## Picking a crystal with a given density from crystals that contain aluminium

Goal: among 16 crystals that contain aluminium, find one whose density is 3.258 g/cm³, allowing 0.200 g/cm³ either way. We run r2SCAN in the unnamed code for one candidate at a time.

We already have the mean atomic mass for each candidate, so we list it here:

| candidate | structure | mean atomic mass (u) |
|---|---|---|
| Li3Al2GaO6 | Cm | 20.0 |
| LuAlO3 | R-3c | 50.0 |
| Al6NiCuPt2 | P3m1 | 67.4 |
| TiAl4Cu | I4/mmm | 36.6 |
| MgAl2O4 | R3m | 20.3 |
| AlAs | wurtzite | 51.0 |
| Ti3Al2Mo | P-3m1 | 48.9 |
| AlSb | NiAs type | 74.4 |
| Ti2AlAuO6 | P4/mmm | 41.6 |
| Al4C3 | R-3m | 20.6 |
| AlP | WC type | 29.0 |
| ScAlIn2O6 | C2/m | 39.8 |
| Al2O3 | Cmc2_1 | 20.4 |
| Al3RhIr2 | P4/mmm | 94.7 |
| AlAgO2 | P6_3/mmc | 41.7 |
| Al3AsN2 | I-4m2 | 30.6 |

In earlier results for crystals that contain aluminium, the crystals with a higher density were mostly the ones with a higher mean atomic mass, so we use the mean atomic mass to guide the search. Starting with AlSb, we get 5.287 g/cm³. To bring the value down, we choose a crystal with a lower mean atomic mass, namely AlAs (51.0 u). The result is 3.697 g/cm³. From the last two results, a straight line suggests a mean atomic mass of about 44.5 u. Among the remaining crystals, AlAgO2 with 41.7 u is closest. It gives 6.293 g/cm³. The result for AlAgO2 went the wrong way, so the mean atomic mass alone does not decide it. We continue with the search. To bring the value down, we choose a crystal with a lower mean atomic mass, namely Li3Al2GaO6 (20.0 u). The result is 3.250 g/cm³. This is close enough to the target of 3.258 g/cm³, so the search ends with this crystal after four runs.